Target: a density of 4.444 g/cm³ for MgZn3Se3S (Pm), with a tolerance of 0.007 g/cm³. We vary the biaxial strain in the (001) plane and calculate each case with r2SCAN in VASP 6.6.1. Only -2, -1, 0, +1 and +2 % are possible settings for a run here.

At 0 % the result is 4.472 g/cm³.

The current value is too high, and stretching a crystal usually lowers its density. So the next run uses +2 %. The result is 4.413 g/cm³.

The linear estimate from the last two runs is about +0.9 %. The nearest setting we can use is +1 %: 4.441 g/cm³.

That lands within the tolerance around the target 4.444 g/cm³, and we stop.